### A search of crystals of space group Fm-3m that contain magnesium for a given maximum zone-centre phonon frequency without LO shift

The maximum zone-centre phonon frequency without LO shift is to be calculated with PBEsol in VASP, one crystal at a time, until one of 11 crystals of space group Fm-3m that contain magnesium is found with a value of 335.2 cm⁻¹, within 20.0 cm⁻¹. The table below summarises the bulk modulus for each candidate, taken from earlier calculations.

| candidate | bulk modulus (GPa) |
|---|---|
| Ba2MgTeO6 | 125.21 |
| LaMg3 | 39.78 |
| MgAg6Cl8 | 47.17 |
| Ca2MgSO6 | 160.91 |
| Mg2Sc6N | 65.61 |
| Mg2RuH6 | 81.59 |
| Mg2Sc6C | 63.06 |
| Li3Mg | 19.31 |
| Mg2Sc6O | 66.07 |
| Ba2MgSO6 | 137.69 |
| Sr2MgSO6 | 150.75 |

The choice of candidates is guided by a trend seen in earlier results for crystals of space group Fm-3m that contain magnesium: where the bulk modulus is higher, the maximum zone-centre phonon frequency without LO shift is mostly higher as well.

Candidate 1 is Ca2MgSO6, giving 848.6 cm⁻¹. Since the value is too high, the next crystal should have a lower bulk modulus. The choice is Ba2MgTeO6, at 125.21 GPa, and it yields 714.3 cm⁻¹. The straight line through the two latest results reaches the target at a bulk modulus near 24.44 GPa, so Li3Mg, at 19.31 GPa the nearest remaining choice, is calculated next. It gives 338.5 cm⁻¹. This crystal is the one that was looked for, so the search ends here.